## Zn6TeSe3S2 (Pm): effective electron mass controlled by share of Zn replaced by Mg

At what share of Zn replaced by Mg does Zn6TeSe3S2 (Pm) have an effective electron mass of 0.103 mₑ, within 0.004 mₑ? Calculations with LDA in CP2K answer this. Structural relaxation preceded these calculations and was done with r2SCAN. Of all possible settings, only 0, 16.7, 50, 83.3 and 100 % are covered by calculations.

The first run, at 100 %, gives 0.187 mₑ.

Too high a value at the very first setting, which lies at one end of the range, leaves settings on one side only. Of these, 83.3 % is tried next and gives 0.170 mₑ.

The last two runs, joined by a straight line, point to roughly 17 %. 16.7 % is the closest setting available and yields 0.104 mₑ.

The search is complete after three runs, since the result lies within the tolerance.

In the table that follows, each run is given in the order it was carried out.

```
share replaced (%)  electron mass (mₑ)
100                              0.187
83.3                             0.170
16.7                             0.104
```